Using the unnamed code with PBEsol, 12 crystals of three elements are screened one at a time for an elastic constant C12 of 143.14 GPa, within 6.00 GPa. Earlier calculations give the volume per atom for every candidate, as listed below.

```json
[
  {"candidate": "Ti4C3N", "structure": "Pm-3m", "volume per atom (Å³)": 9.7},
  {"candidate": "GaIn6Sb7", "structure": "R3", "volume per atom (Å³)": 33.7},
  {"candidate": "MoSi3C4", "structure": "P3m1", "volume per atom (Å³)": 10.9},
  {"candidate": "TaNi2Si2", "structure": "I4/mmm", "volume per atom (Å³)": 12.6},
  {"candidate": "Sc2CuO4", "structure": "I4/mmm", "volume per atom (Å³)": 10.4},
  {"candidate": "TiVN", "structure": "P4/nmm", "volume per atom (Å³)": 10.8},
  {"candidate": "ScGa3C3", "structure": "P6_3/mmc", "volume per atom (Å³)": 11.9},
  {"candidate": "AlCuPd2", "structure": "I4/mmm", "volume per atom (Å³)": 13.4},
  {"candidate": "CdBiO3", "structure": "R3", "volume per atom (Å³)": 14.3},
  {"candidate": "CdSbO3", "structure": "R3", "volume per atom (Å³)": 13.5},
  {"candidate": "Hf3CN2", "structure": "P-3m1", "volume per atom (Å³)": 11.7},
  {"candidate": "LiSbSe2", "structure": "I4_1/amd", "volume per atom (Å³)": 22.4}
]
```

Guided by earlier results for crystals of three elements, where a larger volume per atom mostly came with a lower elastic constant C12, the search picks candidates accordingly.

First up is TaNi2Si2, at 186.00 GPa. Too high. Moving to a larger volume per atom, the next candidate is CdSbO3 (13.5 Å³), which gives 139.21 GPa. Since this crystal fits, the search stops after two runs.